Search log for GaP (zinc blende): which share of P replaced by Ge gives a maximum gap near the Fermi level of 1.066 eV, with a tolerance of 0.040 eV? Each point is an r2SCAN calculation in VASP. The geometries used here come from an earlier relaxation with PBEsol. Only 0, 6.25, 12.5 and 25 % are available as settings for the runs.

Run 1, at 0 %, comes out at 1.847 eV. With the starting run at the edge of the range and its value too high, all remaining candidates lie on one side. Result for 6.25 %: 1.626 eV.

A straight line through the last two runs reaches the target near 22.1 %. The nearest available setting is 25 %, which gives 1.069 eV. Close enough to 1.066 eV. Done after three runs.